**Finding the strain along [001] under uniaxial stress that gives W7Mo (P-4m2) a chosen density**

We want the density of W7Mo (P-4m2) to come to 17.45 g/cm³, within 0.02 g/cm³, and ask which strain along [001] under uniaxial stress achieves this. The answer comes from EAM calculations in LAMMPS. The choice is restricted to -1.6, -0.8, 0, +0.8 and +1.6 %, since these are the only settings at which a run can be made.

Our first calculation is made at 0 %. It gives 17.28 g/cm³. So far the value is too low. Physics gives a clear hint here: stretching a crystal usually lowers its density. Following that hint, we move to −1.6 % and obtain 17.44 g/cm³. This is within the tolerance, and the search ends here after two runs.